**Search over biaxial strain in the (001) plane for a specified mean nearest-neighbour distance of Zn2TeS (P-4m2)**

This entry records a search for the biaxial strain in the (001) plane at which Zn2TeS (P-4m2) has a mean nearest-neighbour distance of 2.4637 Å, to within 0.0010 Å. All runs use PBE in VASP. Only the settings -3, -2, -1 and 0 % were available for the calculations.

The first run, at 0 %, gave 2.4727 Å.

Since the value so far is too high and stretching a crystal usually moves its atoms apart, the search continued with −1 %. This run gave 2.4644 Å.

This result falls within the accepted tolerance around the target of 2.4637 Å. No further setting was tested.